To find the biaxial strain in the (110) plane for which the in-plane stress of Ni4N (Pm-3m) equals 2.43 GPa within 0.20 GPa, we run a series of PBE calculations in SIESTA. We can run calculations at -1, -0.5, +0.5 and +1 %, and at no other settings.

The search begins at -0.5 %, with a result of -1.15 GPa. So far the value is too low. Since more stretching needs more tensile stress, the next run moves to the side that this points to, with +1 %, and gives 2.33 GPa. Since this lies within the tolerance, no further runs are needed.